For Mo2TeSeS2 (P3m1), find the strain along [0001] under uniaxial stress at which the density comes to 6.547 g/cm³ within 0.010 g/cm³. Each run is a calculation with PBE+D3(BJ) in VASP. At settings other than -2, -1, 0, +1 and +2 %, no runs are possible.

Starting at 0 %, the result is 6.601 g/cm³. The value so far is too high. Since stretching a crystal usually lowers its density, the next setting is +2 %, which gives 6.484 g/cm³. The straight line through the last two points meets the target near +0.9 %. Next, then, is +1 %, with 6.543 g/cm³. At +1 % the result is 6.543 g/cm³, which meets the target of 6.547 g/cm³. That took three runs in all.